For HfSiSn2O8 (Pmmm), we look for the biaxial strain in the (001) plane giving a density of 6.827 g/cm³, accepting results within 0.020 g/cm³. The calculations use r2SCAN in VASP 6.6.1. The workflow supports runs at the following settings only: -2, -1, 0, +1 and +2 %.

Starting at 0 % gives a value of 7.062 g/cm³.

Because stretching a crystal usually lowers its density and the current value is too high, the workflow selects +2 % as the next setting. It returns 6.832 g/cm³.

With 6.832 g/cm³ at +2 %, the target of 6.827 g/cm³ is met and the search stops after two runs.